### A search through crystals with the half-Heusler structure that contain germanium for a given shear modulus

The task is to find a crystal among 8 crystals with the half-Heusler structure that contain germanium whose shear modulus is 86.4 GPa. A deviation of 1.0 GPa is allowed. We calculate one candidate after another with PBEsol in the unnamed code. For each candidate, the mean nearest-neighbour distance is already known from previous calculations. The table collects them.

\begin{tabular}{lr}
\hline
candidate & mean nearest-neighbour distance (Å) \\
\hline
TiNiGe & 2.422 \\
TaIrGe & 2.581 \\
PdRuGe & 2.478 \\
HfNiGe & 2.508 \\
TiPtGe & 2.563 \\
ZrPtGe & 2.656 \\
ZrNiGe & 2.520 \\
ScAuGe & 2.683 \\
\hline
\end{tabular}

The choice is guided by earlier results for crystals with the half-Heusler structure that contain germanium. In those, the mean nearest-neighbour distance and the shear modulus mostly move in opposite directions. A larger mean nearest-neighbour distance therefore points to a lower shear modulus.

1. HfNiGe is calculated first. Its shear modulus is 89.8 GPa.
2. The last result is too high. We therefore try ZrNiGe, whose mean nearest-neighbour distance of 2.520 Å is larger. This gives 86.6 GPa.

This crystal meets the tolerance. The search ends after two runs.